This section determines the biaxial strain in the (0001) plane at which the density of states near the Fermi level of NbFeSe4 (P-6m2) reaches 0.66 states/eV per atom, within 0.01 states/eV per atom, using r2SCAN calculations in VASP. A relaxation with rev-vdW-DF2 preceded these calculations and supplied the crystal structures. Runs can be carried out at -2.4, -1.2, 0, +1.2 and +2.4 %, and at no other setting.

A first calculation at −2.4 % yields 0.54 states/eV per atom. The value from the first run, made at the end of the available range, is too low. The search accordingly moves to the settings that remain on one side, beginning with 0 %, which gives 0.59 states/eV per atom. By a linear estimate through the last two points, the target lies at about +3.4 %. The next run therefore uses +2.4 % and gives 0.66 states/eV per atom. This value lies within the tolerance of the target, so the search stops here.